The question here is at which strain along [001] under uniaxial stress the band gap of Ba2GeO4 (I4/mmm) reaches 5.36 eV, within 0.01 eV. We answer it with HISS calculations in the unnamed plane-wave code. Only the settings -1, 0, +1 and +2 % can be computed, and the search is restricted to these values.

The search begins at 0 %, with a result of 5.31 eV. The result lies below the target, but a single run says nothing about the direction. A second run at +2 % gives 5.22 eV. The last two points, joined by a straight line, suggest about -1.1 %. We take the nearest available setting, -1 %, which gives 5.36 eV. This is within the tolerance, so the search ends here.